Calculations with SevenNet-l3i5 in SevenNet were run on one candidate at a time to find which of 11 films that contain zinc had a surface energy of 0.75 J/m², within 0.04 J/m². Values of mean nearest-neighbour distance for each candidate, taken from earlier calculations, were as follows.

\begin{tabular}{lrrr}
\hline
candidate & crystal structure & film & mean nearest-neighbour distance (Å) \\
\hline
Ca2ZnN2(100) & I4/mmm & 3.6 Å & 2.00 \\
Na2ZnGeO4(010) & C2/m & 4.5 Å & 1.96 \\
ZnCoTe2(10-10) & P-3m1 & 7.3 Å & 2.59 \\
SrZnAsF(100) & P4/nmm & 4.1 Å & 2.45 \\
Mg3Zn2O5(100) & C2/m & 13.1 Å & 2.03 \\
MgZnCd2S2O2(110) & Amm2 & 8.7 Å & 2.10 \\
Zn2TeSe(11-20) & R3m & 4.2 Å & 2.47 \\
BaZnSO(100) & Cmcm & 7.8 Å & 2.25 \\
MgZnO2(100) & Pmn2\_1 & 4.9 Å & 1.93 \\
ZnCu2GeSe2S2(010) & Pmn2\_1 & 13.2 Å & 2.31 \\
ZnCdTe2(11-20) & P3m1 & 9.0 Å & 2.69 \\
\hline
\end{tabular}

Among films that contain zinc, a larger mean nearest-neighbour distance had mostly gone with a lower surface energy in earlier results, and the choice was guided by this.

The search began with ZnCdTe2(11-20), whose surface energy came out as 0.14 J/m². Since the last result fell short of the target, SrZnAsF(100) was tried next, as its mean nearest-neighbour distance of 2.45 Å was smaller. It gave 0.49 J/m². A straight line through the last two results put the target at a mean nearest-neighbour distance of about 2.27 Å. Of the remaining candidates, BaZnSO(100) came nearest, with 2.25 Å, and it gave 0.53 J/m². To bring the value up toward the target, MgZnCd2S2O2(110) was taken next for its smaller mean nearest-neighbour distance of 2.10 Å. The result was 0.63 J/m². The value was too low. The search moved to a smaller mean nearest-neighbour distance with Mg3Zn2O5(100) (2.03 Å), which gave 2.24 J/m². The search ended without a match. Based on the results so far and the rule that guided the search, the wanted crystal was expected to have a mean nearest-neighbour distance between 2.03 Å and 2.10 Å, but none of the untried candidates fell in that range. The closest result was that of MgZnCd2S2O2(110), at 0.63 J/m².